The aim is to find the pressure that brings the mean nearest-neighbour distance of ZrTi2Si2Ge (Cmmm) to 2.5838 Å, to within 0.0020 Å. Each run is a calculation with PET-OMat-S in UPET. Calculations are available only at 0, 5, 10 and 15 GPa.

A first run at 0 GPa yields 2.6247 Å. So far the value is too high. It is known that pressure usually brings the atoms closer together, and this points to 5 GPa as the next setting. The calculation there gives 2.6060 Å. A straight line through the last two runs reaches the target at about 10.9 GPa. The nearest available setting is 10 GPa, which gives 2.5908 Å. The value came closer but not close enough, so the search continues further, at 15 GPa. It gives 2.5792 Å. Since 10 GPa and 15 GPa are neighbouring settings whose results bracket the target of 2.5838 Å, and neither is within the tolerance, no setting fits. The best available is 15 GPa, giving 2.5792 Å. Joining the two results by a straight line suggests about 13.0 GPa.